At which biaxial strain in the (0001) plane does the density of GaIn3Te2Se2 (P3m1) reach 5.77 g/cm³, within 0.02 g/cm³? PBE+D3(BJ) calculations in the unnamed plane-wave code answer this. The answer is limited to the computed settings, which are -3.6, -2.4, -1.2 and 0 %.

The search begins at 0 % with a result of 5.55 g/cm³. So far the value is too low. It is known that stretching a crystal usually lowers its density. Accordingly −2.4 % is tried next and yields 5.73 g/cm³. Continuing in the same direction, the run at −3.6 % gives 5.84 g/cm³. Neither −3.6 % nor −2.4 %, two neighbouring settings, gives a result within the tolerance, although the target of 5.77 g/cm³ lies between them. Setting −2.4 % is closer, with 5.73 g/cm³. The target would be reached at about −2.8 % on a straight line between the two.